**Locating the pressure at which GaCuSe2 (I-42d) attains a prescribed minimum direct gap**

The question here is at which pressure the minimum direct gap of GaCuSe2 (I-42d) reaches 0.26 eV, within 0.02 eV, and calculations with PBEsol in GPAW are used to answer it. It should be kept in mind that the available settings are restricted to 0, 2, 4 and 6 GPa, and no calculation can be performed between or beyond them.

Starting at 0 GPa, one obtains 0.15 eV.

Since the first run used a boundary setting and fell short of the target, there was no choice about the direction in which to proceed. The following run, with 2 GPa, gave 0.26 eV. With this value inside the tolerance, the search comes to an end.